### Selecting from crystals that contain indium by shear modulus

The question is which of 12 crystals that contain indium has a shear modulus of 21 GPa, within 3 GPa. The shear modulus is calculated for one candidate at a time with PET-OMat-S in UPET. Earlier calculations provide the mean nearest-neighbour distance for every candidate. These values are given in the following table.

```
candidate	mean nearest-neighbour distance (Å)
AlInB10As12 (Cm)	2.12
Sc4In3N7 (Cm)	2.26
InAs (wurtzite)	2.68
BaAl2In2 (Imm2)	2.97
In4NiPd (P4/mmm)	2.73
In4As2PN (P1)	2.41
Al2GaIn3N6 (C2/m)	2.16
In4AuPd (P4/mmm)	2.82
AlGaInN3 (P2_1)	1.96
Ga4In2Sb3As3 (P3m1)	2.61
AlIn2Sb3 (I-4m2)	2.79
AlGa2In2N5 (I-4m2)	2.00
```

Earlier results for crystals that contain indium show that those with a larger mean nearest-neighbour distance mostly have a lower shear modulus. This guides the choice of candidates.

The search starts with InAs, for which the calculation gives 25 GPa.

Since the value exceeds the target, the next candidate should have a larger mean nearest-neighbour distance. The calculation for In4NiPd, whose mean nearest-neighbour distance is 2.73 Å, gives 26 GPa.

Against the expected tendency, In4NiPd takes the result further from the target. The mean nearest-neighbour distance evidently does not determine the outcome alone, and the search goes on. To bring the result down, a candidate with a larger mean nearest-neighbour distance is needed. The next calculation is for AlIn2Sb3, with a mean nearest-neighbour distance of 2.79 Å, and gives 20 GPa.

This satisfies the tolerance, so the crystal is the one sought. The search required three runs in total.